Target: mean nearest-neighbour distance of CoNi2PtSi4 (Pm) equal to 2.3034 Å within 0.0010 Å, varying biaxial strain in the (001) plane. Method PBEsol, code GPAW. Only -1.2, 0, +1.2 and +2.4 % can be run, and nothing in between.

Starting at 0 % gives 2.2960 Å. Current result: too low. Stretching a crystal usually moves its atoms apart, so the correction points one way, and +2.4 % is the next run. It gives 2.3114 Å. From a linear estimate the target lies at about +1.2 %, so next is +1.2 %, the closest available. It gives 2.3039 Å. This meets the target within the tolerance. Total: three runs.